The question here is at which biaxial strain in the (001) plane the volume per atom of Mg2Si (antifluorite) reaches 20.24 Å³, within 0.04 Å³, and we answer it with LDA calculations in SIESTA. Only the settings -2.4, -1.6, -0.8 and 0 % are available for runs, so the search is limited to these.

A first run at 0 % comes out at 20.73 Å³. Our current value is too high. Physics points the way here: stretching a crystal usually gives it more volume. Following that, we moved to -1.6 % and obtained 20.22 Å³. That meets the target: at -1.6 % the value is 20.22 Å³, after two runs in total.